### Candidate search for a given band gap among crystals of three elements

Search among 15 crystals of three elements for a band gap of 4.7 eV, within 0.3 eV. Method: GLLB-SC in GPAW, one candidate per run. Structures: relaxed with PBEsol prior to these calculations.

Candidates, with mean atomic mass as already known:

| candidate | mean atomic mass (u) |
|---|---|
| Ge2Bi2Te5 (Cm) | 133.47 |
| AlPO4 (P3_121) | 20.33 |
| Sr3SbN (Pm-3m) | 79.73 |
| ZnCdSe2 (Cm) | 83.93 |
| GaAl3N4 (P3m1) | 25.84 |
| CaZnF4 (Cmmm) | 30.24 |
| NaAlTe2 (I4/mcm) | 76.29 |
| MgZn3S4 (Pm) | 43.59 |
| Ba2PI (R-3m) | 108.13 |
| Zr3Si3N8 (R3) | 33.57 |
| GeSnO4 (P2_1/c) | 42.56 |
| Zn3Te2S (I-4m2) | 80.57 |
| AlCuO2 (R-3m) | 30.63 |
| Ge2SiN4 (Cc) | 32.77 |
| Mg3ZnO4 (Pm-3m) | 25.29 |

Among crystals of three elements, a higher mean atomic mass mostly goes with a smaller band gap, according to earlier results. The search uses this.

Candidate 1, Sr3SbN: band gap 1.6 eV.

The value is too low. Zr3Si3N8, with a lower mean atomic mass of 33.57 u, comes next and gives 4.6 eV.

This crystal satisfies the search for 4.7 eV. Total: two runs.